Looking through single layers for the right electron affinity

The task is to find which of 11 single layers has an electron affinity of 3.7 eV, within 0.1 eV. We shall calculate the electron affinity with PBEsol in GPAW, taking one candidate after another. These calculations start from crystal structures that had been relaxed with another method, namely PBE. Earlier calculations provide the following values of the band gap for the candidates.

```
candidate	band gap (eV)
ScBiTeSe2	0.8
TaInP2Br2	0.4
WMoTe2Se2	1.2
CuAuO4F2	1.1
SnSe2	0.8
Zr2SeS3	0.7
GeBiSbTe2Se2	0.9
Sc2Sb2Te3SeS2	0.7
Ge6Sn2Se5S3	1.0
MgPbO2	2.4
As2Se2S	2.0
```

In earlier results for single layers, the band gap and the electron affinity mostly move in opposite directions, with a larger band gap going with a smaller electron affinity. This tells us which candidate to pick.

First, MgPbO2: the calculation gives 2.1 eV. That falls short of the target, so we choose a candidate with a smaller band gap, namely WMoTe2Se2 at 1.2 eV. The calculation gives 3.7 eV. That falls within the tolerance, so the search among the crystals is complete.